Target mean nearest-neighbour distance: a search among crystals that contain tungsten

The task is to find a crystal with a mean nearest-neighbour distance of 2.69 Å, within 0.02 Å, among 11 crystals that contain tungsten. Calculations run one by one with LDA in Quantum ESPRESSO.

Already available for all candidates: the mean atomic mass.

```
candidate,structure,mean atomic mass (u)
WMo3N4,P-3m1,66
WSi2,I4/mmm,80
VW2N3,R32,77
TaW2,I4/mmm,183
TaWN,R3m,126
TaWSeS3,P3m1,90
WMoSe4,P-6m2,99
WSi2,P6_222,80
TaNbW2Mo2,Amm2,139
AlWS4,Cmmm,57
WO3,P6/mmm,58
```

Among crystals that contain tungsten, a higher mean atomic mass mostly goes with a larger mean nearest-neighbour distance. This is known from earlier results. The search uses it to pick candidates. Starting candidate: TaW2, with 2.73 Å. Too high. So the next pick has a lower mean atomic mass. TaNbW2Mo2, with 139 u, gives 2.70 Å. This is the crystal the search was for. The search ends.